Adjustment of strain along [001] under uniaxial stress to obtain a prescribed volume per atom for ZnPdP4 (Pc)

The strain along [001] under uniaxial stress at which the volume per atom of ZnPdP4 (Pc) equals 16.446 Å³ within 0.010 Å³ is sought. Calculations are carried out with PBEsol in VASP 6.6.1. Runs are possible at the following settings only: -3, -2, -1 and 0 %.

At -1 %, a value of 16.606 Å³ is obtained in the first run. So far the result is too high. It is known that stretching a crystal usually gives it more volume. The search is therefore moved to -2 %, and 16.524 Å³ is obtained. From a linear estimate based on the last two results, the target is expected near -3.0 %. The closest setting that can be used is -3 %, where 16.443 Å³ is obtained. With this result inside the tolerance, the search is complete after three runs.